We search for the share of Ga replaced by Al at which the mean nearest-neighbour distance of ScNbGa2Sb2 (Amm2) reaches 2.812 Å within 0.001 Å, computing each run with PBEsol in VASP. We restrict the calculations to the settings 0, 25, 50, 75 and 100 %, since the setup admits no others.

We start at 50 % and obtain 2.807 Å. Too low. A single run gives no direction, so we add a run at 100 %, which yields 2.816 Å. The last two runs define a line that meets the target at roughly 78 %. We take the nearest setting, 75 %, and get 2.812 Å. With this result inside the tolerance around the target of 2.812 Å, the search concludes after three runs.